# Search over pressure for the density of ZnSnO2 (Pm)

Search over pressure for ZnSnO2 (Pm). Goal: density = 6.0 g/cm³ within 0.1 g/cm³. Runs: PBE+D3(BJ), VASP. Runs are available only at 0, 4, 8, 12 and 16 GPa.

The first calculation, at 4 GPa, gives 6.4 g/cm³.

Value so far is too high. Since pressure raises the density, the next setting is 0 GPa, which gives 6.0 g/cm³. That meets the tolerance. No further runs needed.